## Among crystals that contain fluorine, a crystal with the wanted minimum direct gap

Out of 13 crystals that contain fluorine, we want the one with a minimum direct gap of 5.78 eV within 0.20 eV. The minimum direct gap comes from PBE calculations in Quantum ESPRESSO, done candidate by candidate. The candidates and their known mean atomic mass are listed in the table below.

```
candidate         structure  mean atomic mass (u)
Cs3NiF5              P4/mbm                  61.4
Ag2SiF6               Fm-3m                  39.8
CaMgF4                 Cmcm                  23.4
CsKF2                  R-3m                  52.5
CsPbF3                 Amm2                  79.4
YTaN2F2               P-4m2                  56.0
ZnHgF4             I4_1/amd                  57.0
BaLiF3     cubic perovskite                  40.3
Rb2TeF6               Fm-3m                  45.8
CsKF2                P4/mmm                  52.5
BaGaAgF6               P312                  47.7
CaZnI2F2               R-3m                  66.2
K4LiGaF8               C2/m                  27.5
```

Among crystals that contain fluorine, a higher mean atomic mass mostly goes with a smaller minimum direct gap, according to earlier results. This tells us where to look first.

The first candidate is CsKF2 (P4/mmm). Its minimum direct gap comes out as 5.15 eV.

That is too low, so next we take a crystal with a lower mean atomic mass: Rb2TeF6, whose mean atomic mass is 45.8 u. It gives 4.18 eV.

The value for Rb2TeF6 moved the wrong way, which shows that the mean atomic mass is not the whole story. We keep going. Since we fell short, we look for a lower mean atomic mass. K4LiGaF8, at 27.5 u, gives 4.71 eV.

Below target, so we go to CaMgF4, whose mean atomic mass is lower at 23.4 u. Result: 5.84 eV.

This is close enough to the target of 5.78 eV, and the search ends with this crystal after four runs.